Matching a set value of Young's modulus in a screen of crystals that contain titanium

The search concerned 13 crystals that contain titanium. A Young's modulus of 290.41 GPa, with a tolerance of 20.00 GPa, was to be found, and the candidates were calculated one at a time at the PET-MAD-S 1.6 level with UPET.

The volume per atom of each candidate is known from earlier calculations and is listed below.

```
candidate,volume per atom (Å³)
TiVGe2 (R-3m),16.21
TiAg4Se2S2 (Fmm2),23.52
Hf3Ti2MoN6 (P-62m),10.49
BaTiO3 (cubic perovskite),12.74
Ti2Ag5F13 (C2/m),13.45
Ti2MoCN2 (P3m1),9.91
TiNbAlC (P6_3mc),14.11
HfTi5N6 (P-6m2),9.83
TiTa5C6 (Pmmm),10.95
TiNb2MoN4 (P3m1),10.38
HfTi2CN2 (C2/c),10.56
Ti3AlSi (Pm-3m),19.32
HfTiN2 (P4/nmm),10.75
```

In earlier results for crystals that contain titanium, candidates with a larger volume per atom mostly showed a lower Young's modulus. The search is directed accordingly.

The calculations began with TiNb2MoN4, whose Young's modulus came out as 439.51 GPa. A result above the target was obtained, so TiNbAlC was selected, having a larger volume per atom of 14.11 Å³. The calculation gave 281.27 GPa. The target of 290.41 GPa is thus met within the tolerance, and the search is concluded after two runs.